Setting the volume per atom of LaPd5 (P6/mmm) by means of the biaxial strain in the (0001) plane

To find the biaxial strain in the (0001) plane that gives LaPd5 (P6/mmm) a volume per atom of 19.643 Å³ within 0.070 Å³, I ran a series of PBE calculations with CP2K. I could run the calculations only at the following settings: -3, -1.5, 0, +1.5 and +3 %.

I began at +1.5 %, which gave 19.361 Å³. The last result was too low, and because stretching a crystal usually gives it more volume, the following run used +3 %. It returned 19.677 Å³. This is within the tolerance, so the search ended there after two runs. Interpolating between the runs, exactly 19.643 Å³ would be reached at about +2.84 %.